The question here is which of 9 crystals of four elements reaches a band gap of 1.375 eV, within 0.100 eV. Candidates are calculated one after the other with PBE0, using VASP 6.6.1. All crystal structures in this set come from an earlier relaxation with PBE.

The search uses the mean atomic mass of each candidate, already known and given in this table.

| candidate | structure | mean atomic mass (u) |
|---|---|---|
| YScInN3 | P3m1 | 48 |
| KNaNb2O6 | R3 | 34 |
| Ba2SrTi3O9 | Pmm2 | 43 |
| Ca3Ti2SnO9 | Amm2 | 32 |
| Ba3MgNb2O9 | P-3m1 | 51 |
| Ba3Sr3Sn2S2 | P-4m2 | 98 |
| CsRbSn2Br6 | P4/mmm | 94 |
| Ba2HfTiO6 | Pmm2 | 60 |
| Ta2NbVO10 | Amm2 | 48 |

Within crystals of four elements, previous results show an opposite trend between the two properties: as the mean atomic mass increases, the band gap mostly decreases. The next candidate is chosen with this in mind.

The first candidate is KNaNb2O6, and its band gap comes out as 6.140 eV.

Too high, so the next choice is Ba3Sr3Sn2S2, whose mean atomic mass is higher (98 u). The result is 0.857 eV.

Drawing a straight line through the last two points gives a mean atomic mass of roughly 92 u for the target, and the nearest remaining candidate, CsRbSn2Br6 (94 u), yields 1.816 eV.

The search ends here without a match. Judging by the results so far and by the rule that guided the search, the wanted crystal should have a mean atomic mass between 94 u and 98 u, but none of the untried candidates lies in that range. The closest result was that of CsRbSn2Br6, at 1.816 eV.